Our aim was to tune the strain along [010] under uniaxial stress until the minimum direct gap of GaAlP2 (Cm) came within 0.010 eV of 1.643 eV. All runs were done in VASP 6.6.1 with PBE. The calculations could be done at -2.25, -1.5, -0.75 and 0 % only.

We started at 0 % and got 1.740 eV. The value from the first run, at the extreme setting, was too high. With only one direction left to go, we moved on to -1.5 %. This run gave 1.675 eV. From a straight line through the last two runs we expect the target at about -2.24 %. The nearest setting is -2.25 %, giving 1.622 eV. So the search ends without a match. The results for the neighbouring settings -2.25 % and -1.5 % bracket 1.643 eV, but both are outside the tolerance. We report -2.25 %, which is closest with 1.622 eV. A straight-line estimate between the two gives about -1.95 %.

Below is a table of all the runs mentioned above, kept in the order in which they were run.

| strain (%) | minimum direct gap (eV) |
|---|---|
| 0 | 1.740 |
| -1.5 | 1.675 |
| -2.25 | 1.622 |